For HgS (zinc blende), the thickness of a film with (110) faces is sought at which the band gap comes to 1.5 eV within 0.1 eV. The runs use r2SCAN in GPAW 26.7.0. Calculations are available only at the following settings: 4.2, 10.4, 16.6 and 22.9 Å.

The run at 22.9 Å comes first and gives 0.4 eV. Because the first setting lay at the limit of the range and the value came out too low, only one side is left to search. The run at 16.6 Å gives 0.6 eV. Still short of the target, the next run goes further, to 10.4 Å, and yields 0.8 eV. The direction was right and the distance too short. At 4.2 Å, the value is 1.5 eV. The result meets the target of 1.5 eV within the tolerance, so no further run is needed. The search took four runs.

The following table gives every run in order of execution.

```
thickness (Å),band gap (eV)
22.9,0.4
16.6,0.6
10.4,0.8
4.2,1.5
```